Using PET-MAD-S 1.6 in UPET 0.3.1, we look for the biaxial strain in the (0001) plane at which CrMoN2 (P-3m1) reaches a volume per atom of 9.25 Å³, allowing 0.03 Å³ either way. Only a fixed set of settings is available for runs, namely -1.5, 0, +1.5 and +3 %.

The first result, at 0 %, is 9.04 Å³. Running +1.5 % next gives 9.23 Å³. The choice of side comes from the fact that stretching a crystal usually gives it more volume, and the value before it was too low. The target of 9.25 Å³ is met within the tolerance, and the search ends here.